### The volume per atom of GeO2 (P3_221) as a function of pressure

We searched for the pressure that brings the volume per atom of GeO2 (P3_221) to 12.90 Å³ within 0.07 Å³, calculating each setting with PET-OMat-S in UPET 0.3.1. The available runs are restricted to 0, 1.5, 3 and 4.5 GPa, and intermediate settings were not computed.

Starting at 3 GPa, we obtain 13.36 Å³. It is known that pressure lowers the volume per atom. As the value so far is too high, the search turned to 4.5 GPa, where the result was 12.92 Å³. That is close enough to the target, 12.90 Å³, and the search stops here after two runs.